At which pressure does the lattice parameter c of ScCuS2 (P3m1) reach 5.91 Å, within 0.01 Å? Calculations with PBE in Quantum ESPRESSO 7.5 answer this. Runs can be made at 0, 1.5, 3 and 6 GPa only.

The first run, at 0 GPa, gives 6.01 Å. The last result was too high. In general, pressure usually shortens the lattice parameters. This led to 3 GPa as the next setting, with a result of 5.95 Å. The last two runs define a straight line. It meets the target at about 5.0 GPa. The next run is at 6 GPa, the nearest setting. The result is 5.89 Å. Between the neighbouring settings 3 GPa and 6 GPa, the result crosses the target of 5.91 Å. Both results remain outside the tolerance. Of the two, 6 GPa comes closest, with 5.89 Å. By a straight line, the target would be reached at about 5.0 GPa.

All runs are given in the following table. They appear in the order in which they were made.

| pressure (GPa) | c (Å) |
|---|---|
| 0 | 6.01 |
| 3 | 5.95 |
| 6 | 5.89 |